# Search over biaxial strain in the (100) plane for a chosen density of YTaO4 (P2/c)

For YTaO4 (P2/c), the biaxial strain in the (100) plane is varied until the density reaches 7.66 g/cm³ within 0.01 g/cm³. Each run is an AM05 calculation in SIESTA. Results are available for -1, -0.5, 0, +0.5 and +1 %, and nowhere in between.

The search opens with a run at 0 %, which gives 7.60 g/cm³. It is known that stretching a crystal usually lowers its density. With the current value too low, the next setting is -0.5 %, and it gives 7.66 g/cm³. This is within the tolerance, so the search ends here.